Using PBE+D3(BJ) in GPAW, we search for the number of layers at which the minimum direct gap of SnS2 (P6_3mc) equals 1.61 eV to within 0.02 eV. The calculations, however, can be carried out only at 1, 2, 3 and 5 layers, so any answer has to come from among these settings.

The search opens with a run at 2 layers, which gives 1.69 eV.

The value is above the target, but from one run alone we cannot tell in which direction to go. A second run at 5 layers gives 1.51 eV.

We know now that the target lies between the values at 2 layers and 5 layers. A run at 3 layers, in between, gives 1.60 eV.

The result therefore lies close enough to the target of 1.61 eV, and we stop after three runs.